Tuning the static permittivity of LiInO2 (I4_1/amd) through the biaxial strain in the (001) plane

The aim of this part of the work was to locate the biaxial strain in the (001) plane for which the static permittivity of LiInO2 (I4_1/amd) equals 29.4 within a tolerance of 0.5. The calculations were carried out with PBE in VASP. Since runs are possible only at -1.2, 0, +1.2 and +2.4 %, the answer is restricted to these values.

At 0 %, the initial run gives 26.0. The value is below the target, but a single point cannot reveal which way to move, so a further calculation at -1.2 % was performed. It gives 22.4. From a linear estimate through the previous two runs, the target should lie at about +1.1 %. The closest setting that can be used is +1.2 %, and it gives 29.4. This is close enough to the target of 29.4 to fall within the tolerance, which ended the search.